We looked for the share of Sc replaced by Al at which the formation energy of Sc5GaN6 (C2/m) comes to -1.3546 eV/atom, allowing a tolerance of 0.0300 eV/atom. Each run used PBEsol in Quantum ESPRESSO 7.5. Bear in mind that we can only look at 0, 20, 60, 80 and 100 %, since those are the settings for which runs can be done here.

The search begins at 100 %, which gives -1.2068 eV/atom. The first run sat at one end of the available settings and its value came out too high. That leaves only the settings on one side, so the next run uses 60 %, which gives -1.3489 eV/atom. The search is finished: the result lies within the tolerance, reached in two runs.